We search for the biaxial strain in the (100) plane that brings the volume per atom of Sc4AlGaN6 (P4/nmm) to 10.55 Å³ within 0.02 Å³, using PBEsol in VASP. Runs are available at -1.5, -0.75, 0, +0.75 and +1.5 % and at no other setting.

At -0.75 %, the first calculation yields 10.43 Å³.

It is known that stretching a crystal usually gives it more volume. As the present result is too low, the search continues with 0 % and finds 10.55 Å³.

The value is close enough to the target, so the search concludes after two runs.